# Determination of the biaxial strain in the (0001) plane at which K6ZnSe4 (P6_3mc) attains a specified in-plane stress

This entry documents a search for the biaxial strain in the (0001) plane at which K6ZnSe4 (P6_3mc) attains an in-plane stress of 0.287 GPa (tolerance 0.050 GPa), using PET-OMat-S in UPET 0.3.1. Results exist for the settings -1.5, -0.75, +0.75 and +1.5 % only. Intermediate settings were not computed.

The first run, at +1.5 %, gives 0.500 GPa.

As more stretching needs more tensile stress, and the value obtained so far was too high, the search continued with -0.75 %. The result was -0.281 GPa.

From the last two points, a linear estimate puts the target at roughly +0.89 %. The nearest setting is +0.75 %, where the result is 0.256 GPa.

With this result the target of 0.287 GPa is met within the tolerance, and the search ends.